The Fermi velocity of TaC (zinc blende) depends on the shear strain between [001] and [110]. We look for the shear strain between [001] and [110] that gives 6.894 ×10⁵ m/s, within 0.006 ×10⁵ m/s. For this we run WC calculations in FLEUR MaX-R8.1. The atomic positions and cells had already been relaxed with PBEsol. Only a fixed set of settings is available. These are 0, +2.25, +4.5 and +6.75 %.

At 0 %, the first run gives 6.906 ×10⁵ m/s. The first run sits at one end of the available settings. Its value is too high. Settings on one side remain to be tried. Next comes +4.5 %, with a result of 6.829 ×10⁵ m/s.

The runs at 0 % and +4.5 % bracket the target. We try +2.25 %, which lies between them. The result is 6.890 ×10⁵ m/s. The value lies within the tolerance. We stop after three runs.